The biaxial strain in its plane at which the maximum zone-centre phonon frequency without LO shift of NiO (single layer) attains 548.9 cm⁻¹, within 8.0 cm⁻¹, was located by means of PBE calculations in CP2K 2026.2. Runs are available at -2, -1, 0, +1 and +2 % and at no other settings.

At +2 %, the initial run gave a value of 393.6 cm⁻¹. The result at the limiting setting was too low, which left a single direction open for the search. The value obtained with +1 % was 434.0 cm⁻¹. A linear estimate based on the last two runs places the target near -1.8 %. We therefore calculated at -2 %, the closest available setting, and obtained 546.4 cm⁻¹. With this value inside the tolerance, the search was concluded.